We look for the biaxial strain in the (0001) plane that gives LaLuO3 (P3m1) a mean nearest-neighbour distance of 2.2817 Å, within 0.0005 Å, using MACE-MPA-0 calculations in MACE. The available runs cover -0.75, 0, +0.75 and +1.5 % and nothing in between.

The search opens at 0 %, where the result is 2.2788 Å.

The value so far is too low. Since stretching a crystal usually moves its atoms apart, the next setting to try is +0.75 %, which gives 2.2819 Å.

This lies close enough to the target to end the search.